At which share of Sn replaced by Ca does the density of SnTe (rock salt) reach 4.261 g/cm³, within 0.100 g/cm³? PET-MAD-S 1.6 calculations in UPET 0.3.1 answer this. The answer is limited to the computed settings, which are 0, 25, 50, 75 and 100 %.

At 75 %, the starting point, the result is 4.805 g/cm³. The value is above the target. With one point the direction is unknown, so the next run is at 50 %, giving 5.311 g/cm³. The last step went the wrong way, so 100 %, on the other side, is next. It gives 4.277 g/cm³. The result lies within the tolerance, and the search stops here.